This entry searches 12 crystals of space group Cm for an effective hole mass of 0.12 mₑ within 0.03 mₑ, calculating one candidate at a time by LDA in SIESTA. Earlier calculations give the following values of band gap for the candidates.

| candidate | band gap (eV) |
|---|---|
| Ga2AsP | 1.156 |
| Sc2TaNbO8 | 3.229 |
| Al2Ga2InP5 | 1.397 |
| AlGaSbAs | 0.326 |
| W2MoSe3S3 | 0.783 |
| ZnCd3Se4 | 0.652 |
| Al2Ga2InSb5 | 0.488 |
| WMo3Se2S6 | 0.682 |
| Al2Ga2InAs5 | 0.786 |
| AlGa4Sb2As2P | 0.510 |
| Mg2Zn3CdTe2Se4 | 0.886 |
| Mg5CdSe4S2 | 2.428 |

Earlier results for crystals of space group Cm show that those with a larger band gap mostly have a larger effective hole mass, and I use this to guide the choice.

1. The first candidate is Mg5CdSe4S2, and its effective hole mass comes out as 0.56 mₑ.
2. The value exceeds the target. Next comes Al2Ga2InP5, with a smaller band gap of 1.397 eV, and it gives 0.27 mₑ.
3. A linear estimate from the last two results places the target near a band gap of 0.864 eV. The closest remaining candidate is Mg2Zn3CdTe2Se4 (0.886 eV). It gives 0.30 mₑ.
4. Contrary to the rule of thumb, Mg2Zn3CdTe2Se4 lands further from the target. The band gap evidently does not decide everything, and the search goes on. To bring the value down I take W2MoSe3S3, whose band gap of 0.783 eV is smaller. It yields 0.73 mₑ.
5. With W2MoSe3S3 the value moved the wrong way, which shows that band gap is not the only factor. I carry on. Since the result lies above the target, I choose a candidate with a smaller band gap. It is AlGa4Sb2As2P (0.510 eV), and the result is 0.10 mₑ.

This crystal fits 0.12 mₑ, and it ends the search after five runs.